### Screening films that contain zinc for a prescribed band gap

Among 11 films that contain zinc, one is to be found whose band gap equals 1.795 eV within a tolerance of 0.070 eV. The candidates are calculated one after another, with PBEsol in GPAW.

The table below lists the mean nearest-neighbour distance of the candidates, taken from earlier calculations.

| candidate | crystal structure | film | mean nearest-neighbour distance (Å) |
|---|---|---|---|
| ZnCu2(100) | I4/mmm | 5.3 Å | 2.4460 |
| Zn5Te4Se(100) | Imm2 | 8.5 Å | 2.5134 |
| Sc2ZnPt(110) | Heusler | 4.6 Å | 2.6414 |
| Mn3Zn2Te5(110) | – | 10 Å, Zn at the surface | 2.7558 |
| SrZnAsF(100) | – | 8 Å, As at the surface | 2.4198 |
| ZnAl2Ga2Pt(010) | R3m | 4.2 Å | 2.5071 |
| ZnSnP2(110) | I-42d | 8.0 Å | 2.3758 |
| ZnCd3Se2S2(010) | Cm | 6.2 Å | 2.4212 |
| Zn2CdTe2Se(11-20) | P3m1 | 6.4 Å | 2.5286 |
| Li2ZnCd(111) | – | 8 Å, Zn at the surface | 2.7092 |
| Zn2CdSeS2(100) | I-4m2 | 7.9 Å | 2.3399 |

For films that contain zinc, earlier results indicate that the band gap is mostly smaller where the mean nearest-neighbour distance is larger. This trend is used in choosing the next candidate.

ZnSnP2(110) is calculated first. The result is 0.625 eV.

Since the result falls short of the target, the next candidate should have a smaller mean nearest-neighbour distance. Zn2CdSeS2(100) is chosen (2.3399 Å), and 1.821 eV is obtained.

This result is within the tolerance of the target, so the search among the crystals is complete.